In this exercise, the strain along [001] under uniaxial stress is varied until the mean nearest-neighbour distance of Sc2AlInN4 (P4/mmm) lies within 0.001 Å of 2.090 Å. The mean nearest-neighbour distance is calculated with PBEsol in VASP. Keep in mind that calculations are possible at -1.5, -1, -0.5 and 0 % only.

Starting at 0 %, the result is 2.104 Å. So far the result is too high, and it is known that stretching a crystal usually moves its atoms apart. The search therefore continues with -1 % and obtains 2.095 Å. The last two runs, joined by a straight line, point to about -1.56 %. At -1.5 %, the nearest setting available, the result is 2.090 Å. The target of 2.090 Å is now met within the tolerance, and the search is complete.

In the table that follows, the runs described above are given in the same order as they were run.

| strain (%) | mean nearest-neighbour distance (Å) |
|---|---|
| 0 | 2.104 |
| -1 | 2.095 |
| -1.5 | 2.090 |